Finding the biaxial strain in the (0001) plane that gives SiGe7 (P3m1) a chosen density

Which biaxial strain in the (0001) plane gives SiGe7 (P3m1) a density of 4.87 g/cm³, within 0.01 g/cm³? We find out by calculation with r2SCAN in GPAW. Only the settings 0, +1, +2 and +3 % are open to us.

The starting point is 0 %. There the value is 4.96 g/cm³.

So far the value is too high. We know that stretching a crystal usually lowers its density. The search therefore moves to +2 %. The result is 4.79 g/cm³.

By a linear estimate, the target lies at about +1.1 %. The nearest setting available is +1 %, which yields 4.87 g/cm³.

This falls within the tolerance. No further runs are needed.